This search concerns Ta2Nb4AsP5 (Cm). We want its mean nearest-neighbour distance to come to 2.5445 Å, within 0.0007 Å, by choosing the strain along [010] under uniaxial stress. Each setting is calculated with r2SCAN in VASP 6.6.1. Settings in between cannot be run. The allowed settings are -2, -1, 0, +1 and +2 %.

The first run is at 0 %. It gives 2.5394 Å. Our value is too low. It is known that stretching a crystal usually moves its atoms apart. This points to +2 % as the next setting. With +2 %, the value is 2.5443 Å. The value lies within the tolerance. We stop after two runs.